**Tuning the lattice parameter c of GaTlBi2 (P4/mmm) by pressure**

To find the pressure at which GaTlBi2 (P4/mmm) has a lattice parameter c of 4.8824 Å within 0.0100 Å, runs at several settings are calculated with revPBE in SIESTA. Calculations are available only at 0, 1.5, 3 and 6 GPa.

The first run, at 0 GPa, gives 5.1605 Å. So far the value is too high. It is known that pressure usually shortens the lattice parameters, and this points to 3 GPa as the next setting. The calculation there gives 4.9948 Å.

Drawing a straight line through the last two results puts the target near 5.0 GPa. The run is made at 6 GPa, the nearest available setting, and gives 4.8798 Å. The target is reached within the tolerance, and the search finishes here.